Which biaxial strain in the (0001) plane gives Mg2ScSe3F (P-6m2) the wanted strain normal to the plane

Finding the biaxial strain in the (0001) plane at which the strain normal to the plane of Mg2ScSe3F (P-6m2) is 0.7 %, within 0.2 %, took several rSCAN calculations in VASP, which I describe below. Bear in mind that the calculations can be set up at -3, -1.5, +1.5 and +3 % and at no other settings.

To begin with I tried +3 %, which gave -1.6 %.

Since the value was too low and a crystal that is stretched in a plane usually gets thinner across it, the sensible next step was -1.5 %. It gave 0.8 %. Since this lies within the tolerance, the search was complete after two runs.